## Locating a crystal of specified formation energy among crystals of space group Amm2 that contain germanium

The task is to find, among 11 crystals of space group Amm2 that contain germanium, one with a formation energy of −0.317 eV/atom to within 0.070 eV/atom. Candidates are calculated one by one with PBE in the unnamed plane-wave code. The known mean atomic masses of the candidates are as follows.

\begin{tabular}{lr}
\hline
candidate & mean atomic mass (u) \\
\hline
CdGeAs2 & 83.7 \\
ZrMoSi2Ge2 & 64.8 \\
MgZnGe4O10 & 33.8 \\
SiGe & 50.4 \\
Mg2ZnGeO4 & 31.3 \\
NbWSi2Ge2 & 79.7 \\
Ti3CoPd2Ge3 & 70.4 \\
VWSi2Ge2 & 72.7 \\
CrWSi2Ge2 & 72.9 \\
PtRu3Si2Ge2 & 87.5 \\
Ge4SnPb3 & 128.9 \\
\hline
\end{tabular}

In earlier results for crystals of space group Amm2 that contain germanium, those with a higher mean atomic mass have mostly shown a higher formation energy. The search makes use of this. For Ge4SnPb3, the first candidate, the formation energy comes out at 0.199 eV/atom. The value lies above the target, so PtRu3Si2Ge2, whose mean atomic mass of 87.5 u is lower, is calculated next, giving −0.293 eV/atom. The result falls within the tolerance of the target, so this is the crystal being sought.